I looked for the share of La replaced by Zr at which the distance to the site's neighbours of LaSi (Cmcm) comes to 3.374 Å, within 0.005 Å, using PBE in Quantum ESPRESSO. Runs are possible only at 0, 6.25, 12.5 and 25 %.

I started at 6.25 %, which gives 3.384 Å. That is too high, and one run does not show which way to go, so the second run is at 12.5 %. It gives 3.372 Å. This meets the target of 3.374 Å within the tolerance, and the search stops after two runs.